# Screening crystals that contain mercury for a given mean nearest-neighbour distance

Question: which of 16 crystals that contain mercury has a mean nearest-neighbour distance of 2.7320 Å, within 0.0300 Å? The mean nearest-neighbour distance is calculated with PET-OMAD-S in UPET 0.3.1, one candidate at a time.

Known mean atomic mass for each candidate:

\begin{tabular}{lrr}
\hline
candidate & structure & mean atomic mass (u) \\
\hline
Ba2HgH6 & I4/mmm & 53.5 \\
Cd3HgTe4 & P-43m & 131.0 \\
CuAgHgSiSe4 & I-4 & 89.5 \\
Hg3Sb2 & Pn-3m & 169.1 \\
Na2HgCl3 & P-3m1 & 58.8 \\
Ca2HgH6 & I4/mmm & 31.9 \\
Hg4Te3Se & P-43m & 158.0 \\
Zn3HgTeSe2S & Pm & 89.3 \\
HgO & rock salt & 108.3 \\
Hg2TeSe & P3m1 & 151.9 \\
Zn2Hg2Te3Se & Pm & 124.2 \\
Hg4Te3Se & P-4m2 & 158.0 \\
HgTe & NiAs type & 164.1 \\
MgHgTe2 & I-42d & 120.0 \\
HgPbAsBr & R3m & 140.7 \\
Zn2Hg3Te3Se2 & R3m & 127.3 \\
\hline
\end{tabular}

Trend for crystals that contain mercury: higher mean atomic mass, mostly larger mean nearest-neighbour distance. Used to guide the search. The first candidate is HgO. Its mean nearest-neighbour distance is 2.4144 Å. This is too low. The next candidate is Hg4Te3Se (P-43m), whose mean atomic mass is higher, at 158.0 u. It gives 2.7354 Å. That matches 2.7320 Å. Search done after two runs.